**Adjusting thickness of a film with (11-20) faces to obtain a given mean nearest-neighbour distance for Sc2BiP (P6_3/mmc)**

At which thickness of a film with (11-20) faces does the mean nearest-neighbour distance of Sc2BiP (P6_3/mmc) reach 2.6187 Å, within 0.0008 Å? Calculations with PBEsol in the unnamed plane-wave code are used to answer this. Calculations are available at 3.8, 5.7, 7.6 and 9.4 Å and at no other settings.

We begin at 9.4 Å, where the calculation yields 2.6348 Å. Too high a value from the first run, made at the end of the available range, leaves only one direction open. The next run therefore uses 5.7 Å and gives 2.6234 Å. That step was in the right direction, though too short. Going on to 3.8 Å gives 2.6188 Å. Since this falls within the tolerance, the search is complete.